## Looking for the right bulk modulus among crystals that contain gadolinium

We're looking among 10 crystals that contain gadolinium for one with a bulk modulus of 186.81 GPa, to within 4.00 GPa. We work through them one by one, using SevenNet-0 in SevenNet.

Earlier calculations give us the formation energy for each candidate, listed here:

```
candidate           formation energy (eV/atom)
Ce2GdO3 (P-3m1)                        −2.9078
GdYIn2O6 (Cm)                          −2.4936
GdY3Al4O12 (Pm)                        −3.3386
GdGaO3 (R3c)                           −2.6700
LaGdY10 (Cm)                            0.0040
Gd2TiN3 (Immm)                         −1.5093
Gd2GaAu2Sb (P-6m2)                     −0.8402
LaGdCu2O4 (C2/m)                       −2.3669
GdY2Fe9 (R3m)                          −0.1329
GdPtBi (P4_2/mmc)                      −0.8340
```

In crystals that contain gadolinium, the trend from earlier results is that the bulk modulus is mostly lower where the formation energy is higher. We'll let that guide the choice.

We begin with GdGaO3 and get a bulk modulus of 130.54 GPa. Since the result is below the target, we pick GdY3Al4O12 with its lower formation energy of −3.3386 eV/atom. That gives 184.43 GPa. That's within the tolerance of the target, so we have found our crystal.